We now use CP2K and rev-vdW-DF2 to find out at what biaxial strain in the (010) plane the minimum direct gap of Hf2GeSnO8 (Cmmm) comes to 2.19 eV, allowing a tolerance of 0.03 eV. A separate method, r2SCAN, was used to relax the crystal structures before these calculations were run. Only the following settings are available for the runs: -1.5, -0.75, 0, +0.75 and +1.5 %.

Our first calculation is at 0 %. The result is 1.95 eV. This is below the target. To see which way to move, we need a second run, so we try −0.75 % and get 2.09 eV.

The last two runs define a straight line, which crosses the target near −1.29 %. The closest setting on offer is −1.5 %. It gives 2.21 eV. That is close enough to the target of 2.19 eV, and we can stop.